This search looked for the biaxial strain in the (0001) plane that brought the volume per atom of GaInO3 (R-3) to 11.146 Å³, with a tolerance of 0.010 Å³, using r2SCAN in VASP. Calculations could be carried out only at -0.5, 0, +0.5 and +1 %.

The first run, at +1 %, gave 11.329 Å³. Because stretching a crystal usually gives it more volume, a result that was too high indicated which side to search next. The workflow ran 0 % and obtained 11.201 Å³. A straight line through the last two runs reached the target at about −0.43 %. The nearest setting available was −0.5 %, which gave 11.139 Å³. The tolerance was met at this point, and the search ended.